Selecting one of the crystals of space group P-6m2 by its maximum zone-centre phonon frequency without LO shift

One at a time, candidates from 9 crystals of space group P-6m2 are calculated with rVV10 in the unnamed code, until one shows a maximum zone-centre phonon frequency without LO shift of 331.8 cm⁻¹ within 8.0 cm⁻¹.

For each candidate, the mean atomic mass is already known:

```
candidate	mean atomic mass (u)
MoSe2	84.6
GaHgSeS	95.3
PtMoS4	69.9
PbBiAsI2	149.0
PtMoSe4	101.2
InBPN	42.7
PtMoTe4	133.6
WMoS4	68.0
TiMo3Te8	113.0
```

For crystals of space group P-6m2, earlier results suggest that the maximum zone-centre phonon frequency without LO shift is mostly lower where the mean atomic mass is higher. The choice of candidates follows this trend.

First, TiMo3Te8 is calculated. Its maximum zone-centre phonon frequency without LO shift is 269.8 cm⁻¹. That is too low, so a crystal with a lower mean atomic mass comes next: PtMoSe4, whose mean atomic mass is 101.2 u. It gives 308.8 cm⁻¹. A straight line through the last two results puts the target at a mean atomic mass of about 94.2 u. Among the crystals left, GaHgSeS comes nearest, at 95.3 u, and gives 251.8 cm⁻¹. The result for GaHgSeS moved away from the target, against the rule of thumb, so the mean atomic mass is not all that counts. The search continues. Since the value is too low, the search turns to a lower mean atomic mass, choosing MoSe2 (84.6 u). It gives 330.6 cm⁻¹. This is the crystal the search was looking for, found after four runs.